The aim is to find the biaxial strain in the (0001) plane that brings the density of BeCdSeS (P3m1) to 4.79 g/cm³, with a tolerance of 0.01 g/cm³. Runs were done with PBEsol in GPAW. Apart from -3.6, -2.4, -1.2 and 0 %, no settings are accessible to the runs.

The initial run was done at 0 % and yields 4.71 g/cm³. The value so far is too low. Since stretching a crystal usually lowers its density, the next run uses -1.2 %, which gives 4.79 g/cm³. The result is close enough to the target of 4.79 g/cm³, and two runs were needed in total.